This search looked for the share of Hg replaced by Cd that gave Hg5Te4S (Imm2) a lattice parameter a of 4.557 Å, within 0.001 Å. The lattice parameter a was calculated with PET-MAD-S 1.6, using UPET 0.3.1. The only settings at which runs could be carried out were 0, 20, 60, 80 and 100 %.

The search began at 100 %, with a result of 4.531 Å. The value from the first run was too low, and that run had been made at one end of the range of settings. This left only settings on one side, and of these 60 % was run next, giving 4.552 Å. The direction was right but the step was too small. A run further on, at 20 %, gave 4.554 Å. Since the last step moved toward the target without reaching it, the next run was made further on, at 0 %, and gave 4.557 Å. As this was close enough to 4.557 Å, the search was finished.